To find the share of Sn replaced by Zr at which the density of SnO2 (rutile) comes to 6.54 g/cm³ (within 0.08 g/cm³), I did a series of HSE06 calculations with VASP. For the setting itself, the options are limited to 0, 25, 50, 75 and 100 %.

First I tried 100 % and got 5.34 g/cm³. Because the starting run was at the edge of the settings and fell short, the candidates narrowed to one side. Running 50 % gave 6.09 g/cm³. Drawing a straight line through the last two results puts the target near 20 %, so I went to the closest setting, 25 %, and got 6.49 g/cm³. That was close enough, so the search ended after three runs.

Below is a table of all the runs described above, in the order I made them.

```
share replaced (%)  density (g/cm³)
100                            5.34
50                             6.09
25                             6.49
```